# Au (fcc): adjusting the share of Au replaced by Rh to reach a set mean nearest-neighbour distance

Using SIESTA 5.4.2 and LDA, we search for the share of Au replaced by Rh at which Au (fcc) reaches a mean nearest-neighbour distance of 2.6868 Å within 0.0100 Å. Calculations are available only at the following settings: 0, 25, 50, 75 and 100 %.

Starting at 25 %, the calculation yields 2.8176 Å. Because the result is too high and one run gives no direction, we add a run at 0 %, which yields 2.8758 Å.

Fitting a straight line to the last two results puts the target at roughly 81 %. Running at 75 %, the nearest setting, gives 2.7099 Å. That step went the right way but not far enough, so the next run is at 100 %, further on. It gives 2.6585 Å. The settings 75 % and 100 % are neighbours, and the target of 2.6868 Å lies between their results, yet neither result is close enough. The nearer one is 75 %, with 2.7099 Å. A straight line between the two results reaches the target at about 86 %.